The aim is to find the pressure that brings the elastic constant C12 of Cu (fcc) to 158.62 GPa, to within 1.00 GPa. Each run is a calculation with PBEsol in VASP. Calculations are available only at 0, 1.5, 3, 4.5 and 6 GPa.

At 0 GPa, the first calculation gives 144.63 GPa.

At the first setting, which lies at the edge of the range, the value was too low. The search continues on the only side left, with 1.5 GPa, and the result is 151.56 GPa.

The last two runs, joined by a straight line, point to about 3.0 GPa. The nearest setting on offer is 3 GPa. It gives 158.51 GPa.

Since the value is now within the tolerance, no further runs are needed. The search took three runs in all.